This search looks for the thickness of a film with (001) faces that gives Ta3N5 (Cmcm) an electron affinity of 3.397 eV, within 0.002 eV. All runs use r2SCAN in VASP 6.6.1. All geometries were relaxed with PBE beforehand. Runs can only be done at the following settings: 5.2, 10.3, 15.5 and 20.7 Å.

The first run, at 15.5 Å, gives 3.400 eV.

That is too high, and from one run we cannot tell which way to go, so the second run is at 20.7 Å. It gives 3.396 eV.

The target of 3.397 eV is met within the tolerance, and the search ends here.